### Finding the biaxial strain in the (0001) plane that gives Y2Sc3Al2N7 (R3m) a chosen mean nearest-neighbour distance

Let's find the biaxial strain in the (0001) plane at which the mean nearest-neighbour distance of Y2Sc3Al2N7 (R3m) hits 2.2242 Å, within 0.0009 Å. We use VASP with PBEsol for each run. Keep in mind that runs are possible only at -0.5, 0, +0.5 and +1 %, and at no other setting.

We begin at 0 %, which gives 2.2186 Å.

The result is too low. It helps to recall that stretching a crystal usually moves its atoms apart. Following that, we try +0.5 %, which gives 2.2247 Å. Close enough, so no further runs are needed.